### Crystals of space group I-4m2: identification of a crystal with a specified mean nearest-neighbour distance

Which of 13 crystals of space group I-4m2 has a mean nearest-neighbour distance of 2.887 Å, within 0.050 Å? The mean nearest-neighbour distance is calculated with PET-OMat-S in UPET 0.3.1, one candidate at a time. Candidates and their mean atomic masses, known in advance:

| candidate | mean atomic mass (u) |
|---|---|
| Mn3SeS2 | 51.3 |
| Al3Sb2N | 56.4 |
| B8Bi3SbAs4 | 70.9 |
| Sc2AsPO8 | 27.0 |
| YNbSi2O8 | 30.5 |
| AlIn2AsP2 | 65.6 |
| InGe | 93.7 |
| Ba2TiMnSb4 | 108.1 |
| In2GeS4 | 61.5 |
| Mg2CdO3 | 34.8 |
| CoNiB2 | 34.8 |
| LaEuVPO8 | 41.7 |
| CaLiGaP2 | 35.7 |

Among crystals of space group I-4m2, earlier results indicate that a higher mean atomic mass mostly goes with a larger mean nearest-neighbour distance. The choice of candidates was guided by this.

First run, Al3Sb2N: mean nearest-neighbour distance 2.342 Å.

This is too low, so a crystal with a higher mean atomic mass is taken next: InGe, with 93.7 u. It gives 2.870 Å.

With this result the search ends, since this crystal is the one being looked for.